The target was an ionisation energy of 5.78 eV, within 0.03 eV, among 9 films that contain gallium. Calculations used HSE06 in VASP 6.6.1, one candidate at a time. Structure relaxation had been done earlier with LDA. For reference, the candidates' band gaps from earlier calculations were as follows.

| candidate | crystal structure | film | band gap (eV) |
|---|---|---|---|
| Ga4SbAsP2(11-20) | – | 8 Å, As at the surface | 1.59 |
| GaAlAs2(11-20) | R3m | 8.0 Å | 1.68 |
| Ga3SbP2(11-20) | P3m1 | 4.0 Å | 2.32 |
| AlGaSbAs(11-20) | P3m1 | 8.3 Å | 1.63 |
| GaInSb2(100) | Pmn2_1 | 4.4 Å | 1.90 |
| GaSb(110) | zinc blende | 8.6 Å | 1.17 |
| GaInAsP(11-20) | R3m | 4.0 Å | 2.40 |
| Ga2S3(100) | Imm2 | 7.3 Å | 3.43 |
| GaAs(110) | Pa-3 | 12.2 Å | 0.76 |

The search drew on earlier results for films that contain gallium, in which a larger band gap mostly coincided with a higher ionisation energy.

Candidate 1, GaSb(110), gave an ionisation energy of 4.90 eV. Too low. A larger band gap was sought, and Ga3SbP2(11-20), at 2.32 eV, gave 5.71 eV. A linear estimate from the last two results placed the target near a band gap of 2.42 eV. The closest candidate left was GaInAsP(11-20), at 2.40 eV, which gave 5.76 eV. The match was found here, after three runs.